### Determination of the pressure at which ZnSiN2 (Pna2_1) attains a specified lattice parameter b

The pressure at which the lattice parameter b of ZnSiN2 (Pna2_1) reaches 6.202 Å, within 0.008 Å, is sought. It is determined by calculations with LDA in SIESTA. Runs are limited to the following settings: 0, 5, 10, 15 and 20 GPa.

A first calculation is made at 10 GPa, with the result 6.112 Å. A value that is too low has been obtained up to this point. Given that pressure usually shortens the lattice parameters, the next run is made at 0 GPa. The result is 6.197 Å. The result agrees with the target, 6.202 Å, to within the tolerance. The search is therefore stopped.